### Matching a wanted maximum zone-centre phonon frequency without LO shift within a set of crystals of space group R-3m

Using PET-OMat-S in UPET 0.3.1, we calculate the maximum zone-centre phonon frequency without LO shift of 11 crystals of space group R-3m one by one until a value of 539 cm⁻¹, within 20 cm⁻¹, turns up. From earlier calculations, the mean nearest-neighbour distance of each candidate is already known:

| candidate | mean nearest-neighbour distance (Å) |
|---|---|
| Li2TaCo3O8 | 1.9330 |
| Li2ScTaRh4 | 2.6185 |
| FeNiSi4 | 2.3158 |
| Fe2AsBr | 2.5077 |
| MnAl2FePt4 | 2.6455 |
| Li4Cr3NiO8 | 2.0465 |
| BaAlAg2 | 2.9057 |
| Al4InN5 | 2.0795 |
| Ru6SiGe | 2.4931 |
| Ti3Co4Ag | 2.4709 |
| YAlN2 | 2.2165 |

We choose candidates with one rule in mind: in earlier results for crystals of space group R-3m, those with a larger mean nearest-neighbour distance mostly had a lower maximum zone-centre phonon frequency without LO shift.

The first candidate is BaAlAg2, with a maximum zone-centre phonon frequency without LO shift of 229 cm⁻¹. That's too low, so next is a crystal with a smaller mean nearest-neighbour distance: Ti3Co4Ag, at 2.4709 Å. It gives 289 cm⁻¹. Because the result is too low, Al4InN5 is calculated next. Its mean nearest-neighbour distance of 2.0795 Å is smaller, and it yields 780 cm⁻¹. The linear estimate from the last two results points to a mean nearest-neighbour distance near 2.2716 Å. The nearest remaining crystal is FeNiSi4 (2.3158 Å), which gives 351 cm⁻¹. A linear estimate based on the last two results gives a mean nearest-neighbour distance of about 2.2122 Å. The closest remaining candidate, YAlN2 with 2.2165 Å, gives 607 cm⁻¹. The search comes up empty this time. Every result so far, together with the rule we followed, points to a mean nearest-neighbour distance between 2.2165 Å and 2.3158 Å for the wanted crystal. Yet no untried candidate has a value in that window. YAlN2 came closest, with 607 cm⁻¹.